Locating the strain along [001] under uniaxial stress at which WMoTe2Se2 (Imm2) attains a given effective hole mass

At which strain along [001] under uniaxial stress does the effective hole mass of WMoTe2Se2 (Imm2) come to 1.10 mₑ, to within 0.01 mₑ? This question is addressed through PBE calculations carried out in CP2K. Structural relaxation had been carried out in advance with PBE+D3(BJ), and the resulting geometries were used as given. Only the settings 0, +1, +2 and +3 % are open to calculation in the present work.

The initial run was made at 0 % and produced 1.14 mₑ. The first run used the setting at one end of the range, and its value came out too high. That leaves only the settings on one side, so +2 % is tried next. It gives 1.06 mₑ. On a straight-line estimate through the last two results, the target lies at about +1.0 %. The next run was therefore made at +1 %, the nearest possible setting, and gave 1.10 mₑ. This value agrees with the target of 1.10 mₑ within the tolerance, and the search ends here.